Searching crystals of space group P2/m that contain nickel for a target volume per atom

The aim is to find, among 9 crystals of space group P2/m that contain nickel, a crystal whose volume per atom is 14.5 Å³ within 0.1 Å³. Each candidate is calculated in turn with r2SCAN in GPAW 26.7.0.

The known mean atomic masses of the candidates are listed below.

| candidate | mean atomic mass (u) |
|---|---|
| Al5Ni | 32 |
| Al3Ni2Ag | 51 |
| CoNiRu2Si8 | 45 |
| Al8CoNi4Rh | 44 |
| Nb2NiPt | 110 |
| NiPd2IrSi8 | 57 |
| CoNiAu2Sn4 | 123 |
| NiPdIrRuSi8 | 57 |
| NiIrRu2Si8 | 56 |

For crystals of space group P2/m that contain nickel, earlier results show that the volume per atom is mostly larger when the mean atomic mass is higher, so the next candidate is chosen with that in mind.

The first candidate is CoNiRu2Si8, and its volume per atom comes out as 13.9 Å³. The result is too low. Next is NiIrRu2Si8, whose mean atomic mass is higher at 56 u, and it gives 14.6 Å³. This crystal meets the target within the tolerance, which ends the search.